# Matching a prescribed formation energy within a set of crystals that contain germanium

Aim: a crystal among 12 crystals that contain germanium with a formation energy of −2.6776 eV/atom, within 0.1000 eV/atom. Method: r2SCAN+D3(BJ)-ATM in the unnamed code, one candidate at a time.

Known values of the volume per atom, from earlier calculations, for each candidate:

```
candidate          volume per atom (Å³)
SrGe2 (P6/mmm)                   25.218
CdGeAs2 (I-42d)                  24.944
WSiGe (I4mm)                     14.097
HfSiGeSnO8 (Imm2)                10.395
InGeTe3 (P-31m)                  32.221
ZrGeO4 (P2/c)                    12.218
HfTiGe2O8 (I-4)                   9.840
GeSeS (P3m1)                     21.505
ZrHfTiGeO8 (I-4)                 10.293
W2MoSi4Ge2 (C2)                  13.763
Ge2SnSe3S3 (P31m)                22.734
MgGeSb2 (I-42d)                  31.004
```

For crystals that contain germanium, earlier results show the volume per atom and the formation energy mostly rising together: a larger volume per atom, a higher formation energy. I choose the candidates with this in mind.

1. I begin with GeSeS and obtain a formation energy of −0.2371 eV/atom.
2. With the result above the target, I go to a smaller volume per atom and calculate HfTiGe2O8 (9.840 Å³). It gives −2.6648 eV/atom.

The result is close enough to −2.6776 eV/atom, so this crystal is my answer.